Here I determine, with LDA calculations in GPAW 26.7.0, the biaxial strain in the (001) plane at which CsKWF6 (F-43m) has a density of 5.22 g/cm³ within 0.01 g/cm³. Only the settings -1.2, 0, +1.2 and +2.4 % can be calculated here.

I start at +1.2 %, which gives 5.12 g/cm³.

So far the result is too low, and stretching a crystal usually lowers its density. I therefore tried −1.2 % next and got 5.22 g/cm³.

This falls within the tolerance, so I ended the search.